Among 16 films that contain copper, one is sought whose net spin moment per atom equals 0.839 μB within 0.040 μB. Each candidate is calculated in turn with PBE in GPAW 26.7.0. The atomic positions and cell shapes were optimized in advance with another method, PBEsol.

For each candidate, the density of states near the Fermi level has already been calculated. These values are given in the table that follows.

| candidate | crystal structure | film | DOS within 0.2 eV of the Fermi level (states/eV per atom) |
|---|---|---|---|
| TiAlCuIr(110) | – | 8 Å, Ti at the surface | 0.62 |
| Co3CuPd2(11-20) | – | 8 Å, Cu at the surface | 1.03 |
| Mg2TiAl3Cu2(001) | – | 14 Å, Ti at the surface | 0.53 |
| CuSnO2(100) | I4mm | 7.7 Å | 0.48 |
| MgFeCuMo(110) | P4mm | 7.5 Å | 0.76 |
| Co2Cu3Ru(11-20) | – | 7 Å, Ru at the surface | 1.00 |
| Ti4CuSi3(100) | – | 13 Å, Cu at the surface | 0.66 |
| CoCu3(111) | Cu3Au type | 4.1 Å | 1.13 |
| Al2CoCu3(11-20) | R-3m | 5.8 Å | 0.67 |
| CoCuPt(11-20) | P3m1 | 5.3 Å | 1.00 |
| Al2Co3Cu3(10-10) | R-3m | 4.7 Å | 0.76 |
| Al2CoCu(110) | – | 10 Å, Al at the surface | 0.48 |
| CoCu2(11-20) | CdI2 type | 5.0 Å | 0.77 |
| CoCu(11-20) | WC type | 7.4 Å | 1.03 |
| Mn3CuAs2(100) | – | 7 Å, Cu at the surface | 0.67 |
| CoCuAg2(110) | P4mm | 5.8 Å | 0.73 |

In earlier results for films that contain copper, those with a higher density of states near the Fermi level mostly had a larger net spin moment per atom. The search relies on this trend when choosing candidates.

The first candidate is CuSnO2(100), whose net spin moment per atom comes out as 0.077 μB. This is too low, so the next candidate should have a higher density of states near the Fermi level: Co2Cu3Ru(11-20), with 1.00 states/eV per atom. It gives 0.817 μB. That result is within the tolerance, so this is the crystal that was sought.